## Finding the biaxial strain in the (10-10) plane at which ZnS (P6_3mc) reaches a given density

The target is a density of 4.054 g/cm³ for ZnS (P6_3mc), with a tolerance of 0.008 g/cm³. The setting to be varied is the biaxial strain in the (10-10) plane. All runs use MACE-MPA-0 in MACE 0.3.16. Calculations are available only at the following settings: -3.6, -2.4, -1.2 and 0 %.

The search starts at 0 %, which gives 4.001 g/cm³.

The current value is too low. We recall that stretching a crystal usually lowers its density. This points to −2.4 % as the next setting, and the calculation gives 4.113 g/cm³.

On a linear estimate, the target lies at about −1.1 %. The nearest setting we can use is −1.2 %. There the value is 4.057 g/cm³.

This lies within the tolerance of the target, so the search ends.